Here we search for the pressure that brings the density of K2PbClF6 (Fm-3m) to 3.47 g/cm³ within 0.01 g/cm³, using r2SCAN in VASP. The available settings are 0, 0.5, 1 and 2 GPa, and no others can be used for a run.

At 0 GPa, the starting point, the result is 3.39 g/cm³. At this point the value is too low. Recall that pressure raises the density. Following this, we move to 1 GPa, which gives 3.53 g/cm³. The linear estimate from the two latest results is about 0.57 GPa. The closest setting to that is 0.5 GPa, which gives 3.47 g/cm³. With this, we are within the tolerance of the target, and no further runs are needed.